The question to be answered is at which biaxial strain in the (001) plane the maximum zone-centre phonon frequency without LO shift of Ga3AlN4 (P-43m) reaches 692.90 cm⁻¹, within 0.80 cm⁻¹. It is answered by calculations with PBEsol in VASP 6.6.1. Only a limited set of settings is available for the calculations, namely -0.8, 0, +0.8 and +1.6 %.

A first run is made at −0.8 %, and a value of 699.41 cm⁻¹ is obtained.

The first run is made at an extreme setting and yields a value that is too high. The remaining settings all lie on one side of it, so 0 % is chosen next. The result is 692.85 cm⁻¹. The result agrees with the target within the tolerance, so the search is stopped after two runs.